Crystals of space group I-4m2: selection by effective hole mass

Which of 11 crystals of space group I-4m2 has an effective hole mass of 0.35 mₑ, within 0.03 mₑ? To answer this, the effective hole mass is computed with WC, using SIESTA 5.4.2, for one candidate at a time. For each candidate, the minimum direct gap has already been calculated. These values are given in the table that follows.

```
candidate	minimum direct gap (eV)
Zn5Se4S	1.434
CaMgHN	1.827
In5AsP4	0.410
Be2HgTe2Se	0.845
Al5AsP4	1.501
MgCd2SeS2	1.416
Ga5AsP4	1.420
MgZn2SeS2	2.035
Cd5Se4S	0.652
CaMgNF	0.886
CaMgNCl	1.424
```

Among crystals of space group I-4m2, a larger minimum direct gap has mostly gone with a larger effective hole mass in earlier results, and the search makes use of this.

1. The first candidate is Ga5AsP4, whose effective hole mass comes out as 0.18 mₑ.
2. Because the last result is too low, the search moves to a crystal with a larger minimum direct gap, namely Al5AsP4 (1.501 eV). The result is 0.34 mₑ.

This crystal meets the target of 0.35 mₑ within the tolerance, and the search ends after two runs.